The question is at which biaxial strain in the (001) plane the mean nearest-neighbour distance of Rb5Br2Cl3 (Immm) comes to 3.2993 Å, within 0.0007 Å. The runs use optB88-vdW in SIESTA 5.4.2. Runs are possible only at -0.5, 0, +0.5 and +1 %.

The search starts at +0.5 %. The result is 3.3040 Å. Result so far: too high. From physics, stretching a crystal usually moves its atoms apart. The search therefore continues with -0.5 %, which gives 3.2946 Å.

Drawing a straight line through the last two results points to about 0.00 %. The next run is at 0 %, the nearest possible. It gives 3.2992 Å. This matches 3.2993 Å within the tolerance. The search stops after three runs.